At which strain along [0001] under uniaxial stress does the density of Mo2TeSe3 (P3m1) reach 7.350 g/cm³, within 0.009 g/cm³? Calculations with LDA in SIESTA 5.4.2 answer this. The data set covers -1.5, -0.75, 0, +0.75 and +1.5 % and no other settings.

At −0.75 %, the first run gives 7.498 g/cm³.

The last value was too high. It is known that stretching a crystal usually lowers its density. The next run therefore uses +0.75 %, and the result is 7.403 g/cm³.

By a straight line through the last two points, the target lies at about +1.59 %. Nearest setting: +1.5 %. Result: 7.356 g/cm³.

The result is within the tolerance, so no further run is needed.